We seek, among 9 crystals that contain germanium, one whose density is 12.7 g/cm³ within 0.2 g/cm³, calculating the density of one candidate at a time with r2SCAN in VASP.

Known in advance, the mean atomic mass of every candidate:

| candidate | mean atomic mass (u) |
|---|---|
| Ni4SiGe (P-6m2) | 55.91 |
| Si12GeSnC10 (Amm2) | 27.02 |
| GeSe2 (P4_12_12) | 76.86 |
| Si7Ge (R3m) | 33.65 |
| Ca3GeO (Pm-3m) | 41.77 |
| HfTiGe2O6 (Fm-3m) | 46.76 |
| CsGeI2F (P4/mmm) | 95.67 |
| NiPtGe (Pmn2_1) | 108.80 |
| Pd4SiGe3 (I4mm) | 83.96 |

For crystals that contain germanium, earlier results indicate that mean atomic mass and density mostly rise together: a higher mean atomic mass usually means a higher density. The next candidate is picked on this basis.

1. Starting with Ca3GeO, the density comes out as 3.3 g/cm³.
2. Below the target, so the choice moves to a higher mean atomic mass. NiPtGe (108.80 u) gives 12.8 g/cm³.

This crystal is the one sought, and the search ends.